## Adjusting biaxial strain in the (001) plane to reach a set density of states near the Fermi level in Ti2AlCu (Pmmm)

The question was which biaxial strain in the (001) plane gave Ti2AlCu (Pmmm) a density of states near the Fermi level of 0.749 states/eV per atom, within 0.002 states/eV per atom. It was answered with calculations using r2SCAN in GPAW. The workflow allowed runs at -1.5, 0, +1.5 and +3 % and at no other settings.

The search began at 0 %, which gave 0.778 states/eV per atom. As the value exceeded the target and one run could not show the direction, a second run was made at −1.5 %. It returned 0.846 states/eV per atom.

The last step had gone the wrong way, so the next run was made at +3 %, on the other side. It gave 0.749 states/eV per atom. This was within the tolerance of the target, and the search ended after three runs.